The mean nearest-neighbour distance of Si6Ge7Sn (R3m) should come to 2.4337 Å, within 0.0020 Å. I searched for the strain along [0001] under uniaxial stress that does this, using PET-MAD-S 1.6 in UPET. The calculations can only be done at -1, 0, +1 and +2 %, so those are the values to pick from.

The starting point was 0 %, which gave 2.4137 Å.

So far the value is too low. Since stretching a crystal usually moves its atoms apart, the next setting should be +1 %. It gives 2.4258 Å.

From the last two runs, a linear estimate gives roughly +1.7 %. So I ran +2 %, the nearest setting. That gave 2.4346 Å.

This lies within the tolerance of the target. The search took three runs.

This table sums up the runs above, in order.

| strain (%) | mean nearest-neighbour distance (Å) |
|---|---|
| 0 | 2.4137 |
| 1 | 2.4258 |
| 2 | 2.4346 |